Adjusting share of Cu replaced by Ag to reach a chosen volume per atom in LiCuS (P4_2/mmc)

This search looks for the share of Cu replaced by Ag at which LiCuS (P4_2/mmc) reaches a volume per atom of 13.83 Å³, within 0.20 Å³. I ran the calculations with PBEsol in the unnamed code. I can only run calculations at the following settings: 0, 25, 50, 75 and 100 %.

I started at 100 % and obtained 17.37 Å³. Because the first result was too high at the extreme setting, only one side of the range is left to search. I took 75 % next and obtained 16.45 Å³. A straight line through the last two runs reaches the target at about 4 %. The nearest available setting is 0 %, which gave 13.90 Å³. The result lies within the tolerance of the target, so no further runs are needed.